### Biaxial strain in the (001) plane required for a target density of states near the Fermi level in MnFeCo2 (Imm2)

The question is which biaxial strain in the (001) plane brings the density of states near the Fermi level of MnFeCo2 (Imm2) to 0.89 states/eV per atom, with a tolerance of 0.01 states/eV per atom. It is answered with PBEsol calculations in VASP. The available settings are limited to -2.4, -1.2, 0, +1.2 and +2.4 %.

A first run at 0 % yields 0.97 states/eV per atom. The result lies above the target. With only one run the trend is unknown, so +1.2 % is tried next and gives 0.94 states/eV per atom. A straight line through the last two runs reaches the target at about +3.2 %. The nearest available setting is +2.4 %, which gives 0.89 states/eV per atom. With this result the target of 0.89 states/eV per atom is met within the tolerance, after three runs in total.